**Finding, among crystals of space group Pmm2, a crystal that meets a required minimum direct gap**

The task is to find one of 11 crystals of space group Pmm2 whose minimum direct gap is 0.394 eV, within 0.090 eV. The minimum direct gap is obtained from calculations with LAK in VASP 6.6.1, made for a single candidate at a time. The geometries on which these values rest were obtained earlier by relaxation with r2SCAN.

The table below lists the mean atomic mass, already known, for each of the candidates.

```
candidate,mean atomic mass (u)
ZnCdHg2Te4,136.17
Mg3Zn2Cd3O8,41.81
TiWO5,44.53
AlIn5Sb2As4,95.36
Al2SbAs,62.66
Ba2ZrTiO6,50.97
ZrTiSn2O6,47.25
Zn8Te7Se,93.45
K2TaNbO6,44.80
AlIn5As4P2,80.23
Sr2HfPbO6,65.69
```

Earlier results for crystals of space group Pmm2 show that those with a higher mean atomic mass mostly have a smaller minimum direct gap. This guides the choice among the candidates.

1. We begin with Ba2ZrTiO6, for which the calculation gives 3.297 eV.
2. To bring the result down, a crystal with a higher mean atomic mass is chosen, namely ZnCdHg2Te4 at 136.17 u, and it yields 0.440 eV.

The value lies within the tolerance, so this is the crystal the search was meant to find.